# Search over share of Te replaced by S for a target linear thermal expansion coefficient at 300 K in CdTe (zinc blende)

The question was at which share of Te replaced by S the linear thermal expansion coefficient at 300 K of CdTe (zinc blende) reaches 5.38 ×10⁻⁶/K, within 0.09 ×10⁻⁶/K. We answered it with PET-OMAD-S calculations in UPET. Runs were only possible at 25, 50, 75 and 100 %.

At 100 %, the first calculation gave 3.49 ×10⁻⁶/K. After the first run at the end of the range gave too low a value, the only settings left were on one side of it. We ran 50 % next. The result was 4.74 ×10⁻⁶/K. Following a straight line through the last two points, the target should be reached near 24 %. We used 25 %, the nearest available setting, and obtained 5.38 ×10⁻⁶/K. The search ended at 25 %, where the value of 5.38 ×10⁻⁶/K met the target.

The runs described above are collected in the following table, in the order they were made.

```
share replaced (%)  linear thermal expansion at 300 K (×10⁻⁶/K)
100                                                        3.49
50                                                         4.74
25                                                         5.38
```